Which of the crystals that contain carbon has the density we want

Here we have 9 crystals that contain carbon, and we want the one whose density is 10.23 g/cm³, within 0.30 g/cm³. We'll compute density candidate by candidate with MACE-MPA-0 in MACE. The table below gives the mean atomic mass for all candidates, known in advance.

| candidate | mean atomic mass (u) |
|---|---|
| Si3GeC2S2O2 (P1) | 28 |
| TaVC2 (P-3m1) | 64 |
| Ta2Nb3C5 (C2/m) | 70 |
| AlCo3C (Pm-3m) | 43 |
| Mn3Zn2Cr3C2 (P-4m2) | 48 |
| Mn6ZnHgCN (P4/mmm) | 62 |
| BC2N (P222_1) | 12 |
| Na2SnPCO7 (P2_1/m) | 27 |
| Si2GeC3 (P3m1) | 27 |

Earlier results for crystals that contain carbon show that those with a higher mean atomic mass mostly have a higher density. We can use that to guide the choice.

1. We start with Na2SnPCO7, and its density comes out at 3.10 g/cm³.
2. This is too low. A crystal with a higher mean atomic mass is next. This is TaVC2, with a mean atomic mass of 64 u. It gives 10.06 g/cm³.

So the search stops here: this crystal is the one, found after two runs.